Screening crystals that contain zirconium by bulk modulus

Candidates: 10 crystals that contain zirconium. Target bulk modulus: 249.39 GPa, within 4.00 GPa. Method: PET-OMAD-S in UPET, one candidate at a time. Earlier calculations give the mean nearest-neighbour distance of each candidate:

\begin{tabular}{lrr}
\hline
candidate & structure & mean nearest-neighbour distance (Å) \\
\hline
Zr5HfCN5 & P3m1 & 2.273 \\
ZrHf2B6 & R-3m & 2.042 \\
ZrTi5N6 & C2/m & 2.081 \\
ZrN & rock salt & 2.275 \\
ZrHfCo4Si4 & Cmmm & 2.345 \\
Zr3Ru2WSi3 & Amm2 & 2.566 \\
Zr3HfC3N & R3m & 2.296 \\
ZrTiMo2Si4 & Pm & 2.501 \\
Zr2HfTiSi3Ge & Pm & 2.573 \\
Zr2Hf2Si4SeS3 & I4mm & 2.598 \\
\hline
\end{tabular}

Among crystals that contain zirconium, a larger mean nearest-neighbour distance mostly goes with a lower bulk modulus. Earlier results show this. The choice of candidate follows it. First up: ZrTiMo2Si4, with a calculated bulk modulus of 175.84 GPa. The value lies below the target. A candidate with a smaller mean nearest-neighbour distance is needed. ZrTi5N6, at 2.081 Å, gives 248.94 GPa. This crystal meets the target of 249.39 GPa. The search stops.